Screening crystals that contain tantalum by transverse speed of sound

The aim was to find which of 10 crystals that contain tantalum had a transverse speed of sound of 2.2 km/s, within 0.1 km/s. The transverse speed of sound was calculated for one candidate at a time with PET-OMat-S in UPET 0.3.1. The table below gives the known mean atomic mass of every candidate.

\begin{tabular}{lrr}
\hline
candidate & structure & mean atomic mass (u) \\
\hline
TiTaV2C4 & C2/m & 47.3 \\
Ta2W3 & C2/m & 182.7 \\
Ta2Nb2WGe5 & R-3m & 109.5 \\
Ta2CrW3C6 & Cm & 86.5 \\
Ta3RuO8 & Cmmm & 64.3 \\
TaFeRu2 & Heusler & 109.7 \\
TaMoN2 & P-6 & 76.2 \\
TaIr5 & C2/m & 190.3 \\
Hf2TaW2C5 & C2/m & 96.6 \\
TiTa7C8 & Pmmm & 88.2 \\
\hline
\end{tabular}

The search drew on earlier results for crystals that contain tantalum, in which a higher mean atomic mass mostly coincided with a lower transverse speed of sound.

The first candidate was TiTaV2C4, with a calculated transverse speed of sound of 4.7 km/s.

Since the value exceeded the target, Ta2W3 was chosen for its higher mean atomic mass of 182.7 u. Its result was 2.2 km/s.

With this result inside the tolerance, the crystal was identified and no further candidates were examined. The search used two runs.